### Selecting one of the crystals that contain lead by its minimum direct gap

Among 13 crystals that contain lead, I looked for one with a minimum direct gap of 1.347 eV (within 0.090 eV), calculating candidates one by one with PBE in VASP. The geometries used here come from an earlier relaxation with r2SCAN.

For guidance, the table gives the known mean atomic mass of every candidate.

| candidate | structure | mean atomic mass (u) |
|---|---|---|
| HfSn2Pb3O9 | Cmmm | 79 |
| Zr2HfPb3O9 | Cmmm | 75 |
| Pb6TeSe3S2 | P2 | 139 |
| Ba2TiPbO6 | P4/mmm | 63 |
| PbSbS2Br | C2/m | 95 |
| Pb2TeSe | R-3m | 155 |
| Hf3SnPb2O9 | P-3m1 | 81 |
| Zn2Pb3Te4Se | C2/m | 134 |
| La2HfPbO6 | R-3 | 76 |
| Hf2Pb3O7 | I4/mmm | 91 |
| Pb4TeSeS2 | C2/m | 137 |
| Zr2TiPb3O9 | Pm | 66 |
| HfTi2Pb3O9 | Cmmm | 69 |

Among crystals that contain lead, a higher mean atomic mass has generally gone together with a smaller minimum direct gap in earlier results. The selection here is guided accordingly.

Starting with Hf2Pb3O7, the result is 2.116 eV. Since the result is above the target, I chose a crystal with a higher mean atomic mass, namely Zn2Pb3Te4Se (134 u), which gave 0.438 eV. Too low, so PbSbS2Br was next, as its mean atomic mass of 95 u is lower. The result was 1.354 eV. This crystal is therefore the one that was sought.